Setting the volume per atom of In2Cu3Bi (Amm2) through the pressure

We want to know at which pressure the volume per atom of In2Cu3Bi (Amm2) comes to 18.6 Å³, give or take 0.1 Å³. The calculations were done with PET-MAD-S 1.6 in UPET. Keep in mind that we can run it at 0, 2.5, 5 and 10 GPa, and at no other setting.

The first run was at 0 GPa, with a result of 19.5 Å³. Up to now the value is too high. It is known that pressure lowers the volume per atom. Following that, the search moves on to 5 GPa, where the result is 18.1 Å³. A straight line through the last two runs reaches the target at about 3.2 GPa. The nearest setting available is 2.5 GPa, which gave 18.7 Å³. That meets the target within the tolerance, so there was no need to go further. In all, the search used three runs.